### Ga2In3As2P3 (R3m): setting the change in volume per atom by pressure

This section looks for the pressure that brings the change in volume per atom of Ga2In3As2P3 (R3m) to -3.702 % within 0.200 %. Each run is an r2SCAN+D4 calculation in the unnamed plane-wave code. Calculations are limited to this set: 1, 2, 3 and 4 GPa.

The first setting is 2 GPa, which gives -2.631 %.

The value is above the target, but from a single run we cannot tell the direction. A second run at 4 GPa gives -4.930 %.

A linear estimate from the last two runs points to about 2.9 GPa. We take 3 GPa, the closest available setting, and get -3.817 %.

That falls within the tolerance, so the search is finished.

The following table gives each run mentioned so far, in the order in which it was made.

```
pressure (GPa),change in volume (%)
2,-2.631
4,-4.930
3,-3.817
```